Exercise: at which strain along [0001] under uniaxial stress does the density of Ba3MgNb2O9 (P-3m1) reach 5.983 g/cm³, within 0.006 g/cm³? We answer this with calculations using SevenNet-l3i5 in SevenNet 0.13.0. A calculation is possible at -3.6, -2.4, -1.2 and 0 %, but at no other setting.

The first run is at 0 %. It gives 5.942 g/cm³. The value so far is too low. We know that stretching a crystal usually lowers its density. So the next setting is −2.4 %, on the side this points to. It gives 6.019 g/cm³. Fit a straight line to the last two points. The target falls at about −1.3 %. So the next run is at −1.2 %. It gives 5.981 g/cm³. The run at −1.2 % gives 5.981 g/cm³, within the tolerance. The answer is −1.2 %, found after three runs.